The aim is to find the biaxial strain in the (001) plane at which Fe3NiPt (P4mm) has a volume per atom of 11.875 Å³, within 0.010 Å³. The volume per atom is calculated with PBEsol in VASP 6.6.1. Calculations are available only at -1.6, -0.8, 0, +0.8 and +1.6 %.

The search begins at +0.8 %, with a result of 12.069 Å³.

Given that stretching a crystal usually gives it more volume and that the present value is too high, the next run uses -0.8 %. Its result is 11.939 Å³.

A linear estimate from the last two runs places the target near -1.59 %. The closest setting that can be run is -1.6 %, and it gives 11.869 Å³.

The result lies within the tolerance, so the search stops here.